### Finding the biaxial strain in the (001) plane that gives ZrHfGe2O8 (I-4) a chosen band gap

Using SIESTA 5.4.2 with AM05, we search for the biaxial strain in the (001) plane at which ZrHfGe2O8 (I-4) reaches a band gap of 3.653 eV, within 0.020 eV. The crystal structures were relaxed beforehand with PBE, a different method from the one used for these values. Calculations are available only at the following settings: -2, -1, 0, +1 and +2 %.

The search begins at 0 %, where the result is 3.752 eV. This is too high, and a single run does not show which way to go. So a second run is made at +1 %. It gives 3.643 eV. The search therefore ends after two runs, since the result is within the tolerance. By interpolation between the runs, we can estimate that exactly 3.653 eV is reached at about +0.91 %.